**Finding the biaxial strain in the (001) plane that gives Mg3BN3 (P4/mmm) a chosen minimum direct gap**

Aim: find the biaxial strain in the (001) plane at which Mg3BN3 (P4/mmm) has a minimum direct gap of 1.16 eV, within 0.02 eV. Method: rMGGAC, run in VASP 6.6.1. Relaxation of the structures was done first, with r2SCAN. Calculations are limited to -2, -1, 0, +1 and +2 %.

At 0 %, the first calculation gives 1.04 eV. Too low. The direction is not yet known, so a second run is made at -1 %. It gives 1.13 eV. Right direction, too short a step. At -2 %, further on, the value is 1.22 eV. Closest result: -1 %, at 1.13 eV. It is still outside the tolerance. The target of 1.16 eV falls between the results for the neighbouring settings -2 % and -1 %, and a straight line between them reaches it at about -1.3 %. No setting fits.

Each run is listed below in the order it was done.

| strain (%) | minimum direct gap (eV) |
|---|---|
| 0 | 1.04 |
| -1 | 1.13 |
| -2 | 1.22 |